### Electron affinity of TiSiC2 (P3m1) as a function of thickness of a film with (11-20) faces

The question is this. At what thickness of a film with (11-20) faces does the electron affinity of TiSiC2 (P3m1) reach 3.485 eV, within 0.030 eV? We answer it with PBEsol calculations in Quantum ESPRESSO. Calculations can be run at 4.9, 6.5, 8.1 and 9.7 Å, and at no other setting.

A first calculation at 4.9 Å gives 3.869 eV. Starting at an extreme setting gave a value that was too high. Only one direction is now open. The next run uses 8.1 Å and returns 3.396 eV. The target is now bracketed by 4.9 Å and 8.1 Å. In between lies 6.5 Å. There the value is 3.477 eV. The target is met, so the search finishes.

The following table gathers the runs just described. The order is that in which they were made.

```
thickness (Å)  electron affinity (eV)
4.9                             3.869
8.1                             3.396
6.5                             3.477
```